Sought here is the biaxial strain in the (001) plane at which AlGa2As3 (Imm2) attains a minimum direct gap of 0.92 eV, within 0.01 eV, as calculated with PBEsol in VASP 6.6.1. Calculations can only be run at -0.8, 0, +0.8 and +1.6 %.

At 0 %, the first run gives 0.89 eV.

With the value below the target and only one run so far, a second run at +0.8 % is needed. It yields 0.78 eV.

The last step went the wrong way, so the next run is at -0.8 %, on the other side. It gives 0.92 eV.

This lies within the tolerance, and the search ends here.